The maximum zone-centre phonon frequency without LO shift should be 175 cm⁻¹, within 20 cm⁻¹. Candidates: 12 crystals of space group C2/m, calculated in turn with PET-MAD-S 1.6 in UPET. Known mean nearest-neighbour distances of the candidates, from earlier calculations:

```
candidate,mean nearest-neighbour distance (Å)
CdHg4Te3Se2,2.9142
In5Ag2,3.0911
Sn6Te2Se3S,2.9945
BaW2Se6,2.5439
W3Si4Ge2,2.5940
Au3PdSn2,2.7294
Ge8Te4Se3S,2.8503
Cd5PbTe6,3.0543
HfW2SnTe8,2.7900
Ga4Ru3,2.5215
HfGeN2,2.0053
Ba2LaNbO6,2.1803
```

The choice of candidates follows a trend seen earlier for crystals of space group C2/m. Those with a larger mean nearest-neighbour distance mostly have a lower maximum zone-centre phonon frequency without LO shift. Run 1, CdHg4Te3Se2: 131 cm⁻¹. Too low, so a crystal with a smaller mean nearest-neighbour distance is next: Ge8Te4Se3S (mean nearest-neighbour distance 2.8503 Å). It gives 176 cm⁻¹. That is within the tolerance around the target of 175 cm⁻¹, so this crystal is the answer. The search took two runs.